Which of 12 bromine-doped crystals that contain sulfur has a substitution energy of 0.373 eV, within 0.040 eV? We calculate the substitution energy for one candidate at a time. Each run uses r2SCAN+D3(BJ) in the unnamed plane-wave code. Earlier calculations give the distance to the site's neighbours of every candidate. These values are listed below.

| candidate | crystal structure | defect | mean distance to neighbours (Å) |
|---|---|---|---|
| SiS2 | CdI2 type | Br-doped, cell of 54 atoms | 2.62 |
| CuCSN | R3m | Br-doped, cell of 32 atoms | 1.78 |
| Bi2Te2S | R-3m | Br-doped, cell of 35 atoms | 3.09 |
| Pt2Sn3S10 | C2/m | Br-doped, cell of 45 atoms | 2.84 |
| As2S3 | P2_1/c | Br-doped, cell of 40 atoms | 2.78 |
| NbW2Se2S4 | Cm | Br-doped, cell of 27 atoms | 2.59 |
| Sc2S3 | Fddd | Br-doped, cell of 40 atoms | 2.79 |
| Sn2TeSeS2 | Cm | Br-doped, cell of 24 atoms | 2.94 |
| SnSeS | P3m1 | Br-doped, cell of 27 atoms | 2.90 |
| NbWSeS3 | Cm | Br-doped, cell of 24 atoms | 2.62 |
| SnS2 | CdI2 type | Br-doped, +1.6% biaxial strain in the (0001) plane, cell of 27 atoms | 2.88 |
| HfSeS | P-3m1 | Br-doped, cell of 48 atoms | 2.77 |

For bromine-doped crystals that contain sulfur, earlier results link two properties. A larger distance to the site's neighbours mostly comes with a lower substitution energy. We pick candidates with this in mind.

We begin with Br-doped SnSeS, which gives 0.008 eV. The result is below the target. The next candidate should have a smaller distance to the site's neighbours. We take Br-doped Sc2S3, whose distance to the site's neighbours is 2.79 Å. It gives 0.380 eV. This crystal meets the tolerance. The search ends after two runs.